Which of 9 crystals that contain tin has a band gap of 0.43 eV, within 0.07 eV? To find out, we run PBEsol+D3(BJ) calculations in PySCF, one candidate per run. Just so it's clear where the structures come from, they had been relaxed with HSE06 beforehand, not with the method used for these values.

Already known for each candidate is its mean atomic mass, shown below.

```
candidate  structure  mean atomic mass (u)
ZnSnO3           R3c                  46.4
ZnCdSn2O6         R3                  51.1
SnSe2          Fd-3m                  92.2
CdSnO3           R3c                  55.8
Sn2SeS3         R-3m                  68.8
Sn4Se5S3          Cm                  80.5
SnSiO4          P6_3                  35.1
Sn4Se7S          R3m                  88.3
SnO2          P6_322                  50.2
```

Here is what guides the choice: among crystals that contain tin, a higher mean atomic mass mostly goes with a smaller band gap, going by earlier results.

Starting with SnSe2, we get a band gap of 0.35 eV. The result lies below the target. The next candidate therefore has a lower mean atomic mass, namely Sn4Se7S at 88.3 u, and gives 0.34 eV. That didn't go as expected. With Sn4Se7S we landed further from the target, so clearly the mean atomic mass isn't all that matters. Being too low, the last result points to a lower mean atomic mass. Sn4Se5S3, with 80.5 u, is calculated next and gives 0.40 eV. So the search is over, since this crystal is the one being looked for.